We search 9 point defects in crystals that contain oxygen for a substitution energy of -6.279 eV, within 0.300 eV, calculating one candidate at a time with PBEsol in the unnamed code.

Earlier calculations give the change in volume per atom of each candidate:

```json
[
  {"candidate": "CaNi4O8", "crystal structure": "R-3m", "defect": "S-doped, cell of 26 atoms", "change in volume (%)": 1.07},
  {"candidate": "ZrSiO4", "crystal structure": "I4_1/amd", "defect": "Ge-doped, cell of 36 atoms", "change in volume (%)": 1.30},
  {"candidate": "HfTiO4", "crystal structure": "I-4m2", "defect": "Nb-doped, cell of 30 atoms", "change in volume (%)": 1.43},
  {"candidate": "Ti4O5", "crystal structure": "I4/m", "defect": "Pb-doped, cell of 36 atoms", "change in volume (%)": 5.10},
  {"candidate": "Ga3InCu4O8", "crystal structure": "P2/m", "defect": "Hg-doped, cell of 32 atoms", "change in volume (%)": 2.51},
  {"candidate": "CaTa4O11", "crystal structure": "P6_322", "defect": "Hf-doped, cell of 32 atoms", "change in volume (%)": 1.20},
  {"candidate": "MgZn2O3", "crystal structure": "I-4m2", "defect": "Al-doped, −2.4% biaxial strain in the (001) plane, cell of 30 atoms", "change in volume (%)": -0.12},
  {"candidate": "Ba2IrO4", "crystal structure": "I4/mmm", "defect": "Al-doped, cell of 35 atoms", "change in volume (%)": -0.87},
  {"candidate": "Y2Si2O7", "crystal structure": "P2_1/m", "defect": "H-doped, cell of 44 atoms", "change in volume (%)": -0.31}
]
```

Earlier results for point defects in crystals that contain oxygen show that those with a larger change in volume per atom mostly have a higher substitution energy. We use this to guide the choice. The first candidate is Pb-doped Ti4O5. It gives 6.596 eV. We need a lower value, so we choose Al-doped Ba2IrO4, with a smaller change in volume per atom of -0.87 %. Its result is -6.245 eV. So this is the crystal we want. The search takes two runs in total.